Exercise: finding a target effective hole mass among crystals of three elements

The task is to find, among 11 crystals of three elements, one with an effective hole mass of 0.820 mₑ within 0.030 mₑ. Candidates are calculated one after another using r2SCAN+rVV10 in VASP.

From previous calculations we already know the minimum direct gap of each candidate. These values are collected in the following table.

```json
[
  {"candidate": "PtSnS4 (C2/m)", "minimum direct gap (eV)": 1.54},
  {"candidate": "GaB2N3 (Cmcm)", "minimum direct gap (eV)": 3.05},
  {"candidate": "GeBi2Se4 (R3m)", "minimum direct gap (eV)": 0.40},
  {"candidate": "Ge3PbS4 (Pm)", "minimum direct gap (eV)": 1.48},
  {"candidate": "ZnSn3O4 (P4mm)", "minimum direct gap (eV)": 1.89},
  {"candidate": "MgPbS2 (P3m1)", "minimum direct gap (eV)": 1.77},
  {"candidate": "Sn2SeS (Pmc2_1)", "minimum direct gap (eV)": 1.20},
  {"candidate": "MgHgS2 (R3m)", "minimum direct gap (eV)": 1.14},
  {"candidate": "In5BN6 (R3)", "minimum direct gap (eV)": 0.47},
  {"candidate": "Zr3HfS8 (P-4m2)", "minimum direct gap (eV)": 1.17},
  {"candidate": "MoH3F3 (R3m)", "minimum direct gap (eV)": 3.44}
]
```

In earlier results for crystals of three elements, crystals with a larger minimum direct gap have usually had a larger effective hole mass. The search makes use of this trend. Our first candidate, Zr3HfS8, gives 0.417 mₑ. The value lies below the target, and the next choice is therefore ZnSn3O4, with a larger minimum direct gap of 1.89 eV. Its result is 0.827 mₑ. This crystal meets the requirement, so no further candidates need to be checked.